Our task is to find, among 10 crystals that contain magnesium, a crystal whose formation energy is -1.59 eV/atom, within 0.08 eV/atom. Each candidate is calculated in turn with SevenNet-0, using SevenNet.

Below is the volume per atom of each candidate, taken from earlier calculations.

<table>
<tr><th>candidate</th><th>volume per atom (Å³)</th></tr>
<tr><td>Li2MgSnSe2S2 (Pc)</td><td>24.60</td></tr>
<tr><td>MgSiN2 (P3m1)</td><td>11.18</td></tr>
<tr><td>MgAlGaO4 (R3m)</td><td>10.53</td></tr>
<tr><td>Mg2ZnCd3O6 (Cm)</td><td>14.49</td></tr>
<tr><td>CaMg7O2F12 (Pm)</td><td>11.40</td></tr>
<tr><td>Mg2SeS (P6_3mc)</td><td>25.05</td></tr>
<tr><td>MgZn2CdO4 (Ima2)</td><td>14.07</td></tr>
<tr><td>MgHgBi (half-Heusler)</td><td>28.85</td></tr>
<tr><td>Mg4SbI2N (I-4m2)</td><td>24.73</td></tr>
<tr><td>MgIn2S4 (spinel)</td><td>23.01</td></tr>
</table>

Earlier results for crystals that contain magnesium show that those with a larger volume per atom mostly have a higher formation energy. We use this to guide the choice.

The first candidate is MgAlGaO4, and its formation energy comes out as -2.42 eV/atom.

The result is below the target. We therefore try Mg2ZnCd3O6, with a larger volume per atom of 14.49 Å³, and obtain -1.63 eV/atom.

This is the crystal we were looking for, and the search ends here after two runs.